Finding the biaxial strain in the (0001) plane that gives GaInAs2 (R3m) a chosen mean nearest-neighbour distance

Task: find the biaxial strain in the (0001) plane that brings the mean nearest-neighbour distance of GaInAs2 (R3m) to 2.5436 Å. The result may deviate by 0.0010 Å. We compute with PET-OMat-S in UPET. The available settings are 0, +0.8, +1.6 and +2.4 %. No others can be used.

The search begins at +0.8 %. This gives 2.5477 Å. The value so far is too high. We know that stretching a crystal usually moves its atoms apart. The next setting is therefore 0 %. It gives 2.5405 Å. No available setting meets the target of 2.5436 Å. It falls between the results for 0 % and +0.8 %. These two settings are neighbours. Neither is close enough. The nearer one is 0 % at 2.5405 Å. Linear interpolation puts the target near +0.34 %.